Target: a transverse strain of 0.21 % ± 0.02 % for Hf2Ta3C5 (R-3m). Runs with PBEsol in GPAW vary the strain along [1-100] under uniaxial stress until the target is met. Runs are possible only at -1, -0.5, +0.5 and +1 %.

At -0.5 %, the first result is 0.11 %.
The current result is too low. It is known that a crystal that is stretched in one direction usually shrinks across it. This points to -1 %, which gives 0.22 %.
The value falls within the tolerance. No further run is needed.
To reach 0.21 % exactly, interpolation suggests a setting of about -0.955 %.